### Sb2Se3 (sheet): finding the right share of Se replaced by I for a target film height

Goal for Sb2Se3 (sheet): find the share of Se replaced by I at which its film height reaches 6.11 Å, within 0.02 Å. We calculate this with PET-OMat-S+D3(BJ) in UPET. The available settings are limited to 0, 5.56, 8.33 and 16.67 %, and the answer must be sought among these.

Starting point 16.67 %, result 5.83 Å.

Since the first run already used an extreme setting and its value was too low, the search can only move one way. 5.56 % is next and gives 6.10 Å.

That is within the tolerance, so the search stops here after two runs.